Goal: a lattice parameter a of 3.2989 Å (tolerance 0.0030 Å) for NbMoSeS3 (P3m1), by adjusting the pressure. Method: optB88-vdW in CP2K. I can only run calculations at the following settings: 0, 1.5, 3 and 6 GPa.

I started at 6 GPa and obtained 3.2499 Å. The last value was too low. Because pressure usually shortens the lattice parameters, I chose 3 GPa for the next run, and it gave 3.2769 Å. A straight line through the last two runs reaches the target at about 0.6 GPa. The nearest available setting is 0 GPa, which gave 3.3075 Å. From a straight line through the last two runs I expected the target near 0.8 GPa. The run at 1.5 GPa, the nearest setting, gave 3.2916 Å. This search stops without a setting that meets the tolerance. The target of 3.2989 Å falls between the results of the adjacent settings 0 GPa and 1.5 GPa, and neither is close enough. The best available is 1.5 GPa, which gave 3.2916 Å. A linear estimate between them places the target at about 0.8 GPa.